## Selecting a crystal with a set minimum optical phonon frequency from crystals of space group I-4

Which of 12 crystals of space group I-4 has a minimum optical phonon frequency of 54 cm⁻¹, within 5 cm⁻¹? Candidates are calculated one at a time with MACE-MPA-0 in MACE. The table lists the bulk modulus for each candidate, taken from earlier calculations.

```
candidate   bulk modulus (GPa)
CaCu2PbSe4                41.6
Sc2CuAgS4                 58.9
Ga4InSb5                  47.4
MgHgSn2As4                46.5
Si9Ge                     84.3
CaCu2SnSe4                46.5
Zn2InPN4                 143.7
Cd4SiGeO8                 85.2
HfGe2SnO8                197.1
YTaSi2O8                 202.0
CaCu2GeSe4                48.3
Ga5Sb4As                  49.0
```

Earlier results for crystals of space group I-4 indicate that those with a higher bulk modulus mostly have a higher minimum optical phonon frequency, and the search uses this. The search starts with Zn2InPN4, whose minimum optical phonon frequency comes out as 139 cm⁻¹. To lower the result, CaCu2PbSe4 is tried, with a lower bulk modulus of 41.6 GPa. It gives 40 cm⁻¹. A straight line through the last two results puts the target at a bulk modulus of about 56.0 GPa. Of the remaining candidates, Sc2CuAgS4 comes nearest (58.9 GPa) and gives 33 cm⁻¹. The step to Sc2CuAgS4 led away from the target, which shows that bulk modulus is only a rough guide. The search proceeds. Since the value is too low, the next candidate is Cd4SiGeO8, whose bulk modulus is higher (85.2 GPa). Result: 55 cm⁻¹. This crystal is the match, found after four runs.